Among 9 crystals that contain palladium, the one with a maximum atomic spin moment of 1.727 μB, within 0.050 μB, was sought by calculating one candidate after another with PBEsol in GPAW.

Known from earlier work, the mean nearest-neighbour distance of each candidate appears in the table below.

```json
[
  {"candidate": "FeCoNiPd (Pmmm)", "mean nearest-neighbour distance (Å)": 2.531},
  {"candidate": "MnCo5Pd2 (I4/mmm)", "mean nearest-neighbour distance (Å)": 2.555},
  {"candidate": "Fe3CoNiPd (P4mm)", "mean nearest-neighbour distance (Å)": 2.482},
  {"candidate": "Fe9CoPd2 (P4/mmm)", "mean nearest-neighbour distance (Å)": 2.483},
  {"candidate": "Fe6PdPt (P4/mmm)", "mean nearest-neighbour distance (Å)": 2.602},
  {"candidate": "PdRuSi (P-62m)", "mean nearest-neighbour distance (Å)": 2.406},
  {"candidate": "Mn2PdPt (F-43m)", "mean nearest-neighbour distance (Å)": 2.650},
  {"candidate": "FeCoPdIr (Pmmm)", "mean nearest-neighbour distance (Å)": 2.606},
  {"candidate": "FeCoPdPt (Pmmm)", "mean nearest-neighbour distance (Å)": 2.639}
]
```

The choice of candidates was guided by a trend seen earlier for crystals that contain palladium: where the mean nearest-neighbour distance is larger, the maximum atomic spin moment is mostly larger as well.

The first calculation, for Fe9CoPd2, gives a maximum atomic spin moment of 2.810 μB. Being too high, the result leads to PdRuSi, a candidate with a smaller mean nearest-neighbour distance of 2.406 Å. Its calculation gives 0.173 μB. To raise the value, the search moves to a larger mean nearest-neighbour distance and takes Fe3CoNiPd (2.482 Å), which gives 2.779 μB. Taken together, the results so far and the rule guiding the search place the sought crystal at a mean nearest-neighbour distance between 2.406 Å and 2.482 Å. None of the untried candidates falls in that interval, so the search ends here without a match. The nearest result was that of Fe3CoNiPd, at 2.779 μB.